Setting biaxial strain in the (001) plane for a target minimum direct gap in BaTiO3 (cubic perovskite)

This entry seeks the biaxial strain in the (001) plane at which BaTiO3 (cubic perovskite) has a minimum direct gap of 3.228 eV. A deviation of 0.006 eV is accepted. The runs use G0W0@LDA in ABINIT 10.8.3. The structures used here come from an earlier relaxation with PBEsol. Each run must use one of the settings -1.5, -0.75, 0, +0.75 and +1.5 %.

A first calculation at 0 % yields 3.276 eV. The value is too high. One run gives no direction. The second run, at +0.75 %, yields 3.225 eV. This is close enough to the target. No further runs are needed.